# Finding the strain along [001] under uniaxial stress that gives TiVCN (P4/mmm) a chosen Fermi velocity

I want to find the strain along [001] under uniaxial stress at which TiVCN (P4/mmm) has a Fermi velocity of 4.738 ×10⁵ m/s, within 0.009 ×10⁵ m/s. For this I use PBEsol in VASP 6.6.1. I can only run the calculation at 0, +1, +2 and +3 %, so I will restrict the search to these settings.

My first calculation is at 0 %. It gives 4.922 ×10⁵ m/s. My first run used a setting at one end of the range, and the value came out too high. That leaves settings on one side only, so I try +2 % next, which gives 4.805 ×10⁵ m/s. The linear estimate from the last two runs is about +3.1 %. The nearest setting I can use is +3 %, and there I obtain 4.740 ×10⁵ m/s. That is within the tolerance, so I stop here.